The aim here is to find the biaxial strain in the (001) plane at which the mean nearest-neighbour distance of Ni4SiGe3 (Pm) reaches 2.332 Å, within 0.001 Å. Calculations with PBE in VASP 6.6.1 provide the answer. Runs are available at -2, -1, 0, +1 and +2 % and at no other settings.

The first run, at 0 %, gives 2.339 Å. It is known that stretching a crystal usually moves its atoms apart. Since the value found so far is too high, the search shifts accordingly to −2 %, where the result is 2.326 Å. A straight line through the last two runs reaches the target at about −1.1 %. The nearest available setting is −1 %, which gives 2.332 Å. The result sits close enough to the target to count as a hit, and the search finishes after three runs.